For SiC (P6_3mc), the biaxial strain in the (10-10) plane is varied until the density comes to 3.216 g/cm³ within 0.005 g/cm³. Method: PET-MAD-S 1.6, program: UPET. Runs are possible only at the following settings: -1, -0.5, 0, +0.5 and +1 %.

Run 1, at −1 %: 3.269 g/cm³. The value so far is too high. Since stretching a crystal usually lowers its density, the next setting was taken on the side this indicates: −0.5 %, which gave 3.243 g/cm³. The last two runs, joined by a straight line, put the target near +0.02 %. At 0 %, the nearest available setting, 3.216 g/cm³ is obtained. The value is within the tolerance, and the search was stopped here, after three runs.